# Searching crystals that contain zinc for a given elastic constant C12

Which of these 9 crystals that contain zinc has an elastic constant C12 of 80.8 GPa, within 4.0 GPa? The elastic constant C12 is calculated with PET-OMat-S in UPET, one candidate at a time.

The mean nearest-neighbour distance of each candidate comes from earlier calculations and is collected in the following table.

| candidate | structure | mean nearest-neighbour distance (Å) |
|---|---|---|
| HgZnTe2 | R3m | 2.7330 |
| ZnGeAsP | R3m | 2.4135 |
| Li2NbZnO4 | P-6m2 | 1.9677 |
| NaZnAs | P4/nmm | 2.7614 |
| Zn6AsP3 | R-3m | 2.4783 |
| Ti4ZnGaC2 | P-6m2 | 2.2986 |
| MnZnCd2O4 | P3m1 | 2.1028 |
| ZnCdPbSe3 | P3m1 | 2.6499 |
| Zn2Al3Ni5 | P4/mmm | 2.4883 |

As a guide, earlier results show that crystals that contain zinc with a larger mean nearest-neighbour distance mostly have a lower elastic constant C12.

The first candidate is Li2NbZnO4, and its elastic constant C12 comes out as 128.0 GPa. Since the result is above the target, a crystal with a larger mean nearest-neighbour distance comes next. Ti4ZnGaC2, at 2.2986 Å, gives 72.0 GPa. That is below the target. Next comes MnZnCd2O4, with a smaller mean nearest-neighbour distance of 2.1028 Å, and it gives 80.4 GPa. So this is the crystal in question, and the search stops after three runs.